## Picking a crystal by Debye temperature among crystals of space group Pmn2_1

We search 13 crystals of space group Pmn2_1 for a Debye temperature of 363 K, within 8 K, using PET-OMat-S calculations in UPET, one candidate after another. Before starting, look at the mean nearest-neighbour distance of the candidates, which earlier calculations provide:

| candidate | mean nearest-neighbour distance (Å) |
|---|---|
| ZrPdSi2 | 2.5892 |
| CoPtSi2 | 2.3424 |
| ZrNiSi2 | 2.4633 |
| Cu2PdSn | 2.7082 |
| TaVCN | 2.1462 |
| ZrPtSi2 | 2.5881 |
| TiWO5 | 1.8536 |
| AlNiPdBi | 2.5924 |
| TiIrGe2 | 2.5512 |
| Mg3Zn3Se4S2 | 2.4556 |
| NiMoSi2 | 2.3856 |
| ZrRuSi2 | 2.5489 |
| Ti2Ag2SiGe | 2.5520 |

To pick the next candidate, we use a trend seen in earlier results for crystals of space group Pmn2_1: a larger mean nearest-neighbour distance mostly comes with a lower Debye temperature. Starting with TaVCN, the result is 652 K. With the value above the target, Cu2PdSn is chosen for its larger mean nearest-neighbour distance of 2.7082 Å. It yields 268 K. The last two results, joined by a straight line, point to a mean nearest-neighbour distance of about 2.5692 Å. Of those left, Ti2Ag2SiGe with 2.5520 Å is nearest. It yields 363 K. This crystal matches the target of 363 K within the tolerance, so it is the one we were looking for.